Question: which of 12 crystals of space group P3m1 has a minimum direct gap of 1.209 eV, within 0.090 eV? The minimum direct gap is calculated with r2SCAN in VASP, one candidate at a time.

Earlier calculations give the volume per atom of each candidate:

<table>
<tr><th>candidate</th><th>volume per atom (Å³)</th></tr>
<tr><td>YAlN2</td><td>14.25</td></tr>
<tr><td>GaAgO2</td><td>11.61</td></tr>
<tr><td>MgTiN2</td><td>10.90</td></tr>
<tr><td>Cd3HgSe4</td><td>29.13</td></tr>
<tr><td>Al2InP3</td><td>22.13</td></tr>
<tr><td>Zn5HgSe2S4</td><td>21.64</td></tr>
<tr><td>B2SbAs</td><td>15.92</td></tr>
<tr><td>Sc4InBN6</td><td>13.48</td></tr>
<tr><td>Cd5HgSe2S4</td><td>26.76</td></tr>
<tr><td>MgPbS2</td><td>28.16</td></tr>
<tr><td>GeC5</td><td>7.69</td></tr>
<tr><td>Al8Sb3As3P2</td><td>24.61</td></tr>
</table>

In earlier results for crystals of space group P3m1, volumes per atom and minimum direct gaps mostly move in opposite directions. A larger volume per atom thus suggests a smaller minimum direct gap. First candidate: YAlN2, with 2.937 eV. Since the value is too high, the next candidate has a larger volume per atom: Cd3HgSe4, with 29.13 Å³. Result: 0.463 eV. The last two results give a linear estimate of about 24.64 Å³ for the volume per atom. Among the rest, Al8Sb3As3P2 (24.61 Å³) is nearest. It gives 0.572 eV. Too low, so next a crystal with a smaller volume per atom: Zn5HgSe2S4, at 21.64 Å³. It gives 1.236 eV. The search is over: this is the crystal sought. Total: four runs.